### Finding the thickness of a film with (10-10) faces that gives AlAs (wurtzite) the wanted minimum direct gap

I want to find the thickness of a film with (10-10) faces at which AlAs (wurtzite) has a minimum direct gap of 3.256 eV, to within 0.050 eV. The runs use HSE06@PBE in GPAW 26.7.0. The crystal structures had been relaxed with r2SCAN before these calculations. The calculations can be set up at 3.5, 7, 10.5 and 14 Å, and at no other settings.

I start at 10.5 Å, which gives 2.411 eV. That is too low. With one run it is not yet clear which way to go, so a second run is made at 7 Å. It gives 2.520 eV.

The last step went the right way but not far enough, so the next run is at 3.5 Å. It gives 3.290 eV. The target of 3.256 eV is now met within the tolerance, so the search ends after three runs.